The task is to find the biaxial strain in the (0001) plane at which ZnCd4Se2S3 (R3m) has a mean nearest-neighbour distance of 2.5629 Å. A deviation of 0.0010 Å is allowed. Each run uses MACE-MPA-0 in MACE. Settings in between cannot be run. The allowed settings are 0, +0.8, +1.6 and +2.4 %.

We begin with +2.4 %. This gives 2.5750 Å. So far the result is too high. Since stretching a crystal usually moves its atoms apart, we move to +0.8 %. The result is 2.5653 Å. The step went in the right direction. It was not large enough. At 0 % we get 2.5601 Å. Here the target of 2.5629 Å lies between two neighbouring settings, 0 % and +0.8 %. Neither of their results is within the tolerance. Of the two, +0.8 % comes closest, at 2.5653 Å. Interpolating linearly, the target would be met at about +0.43 %.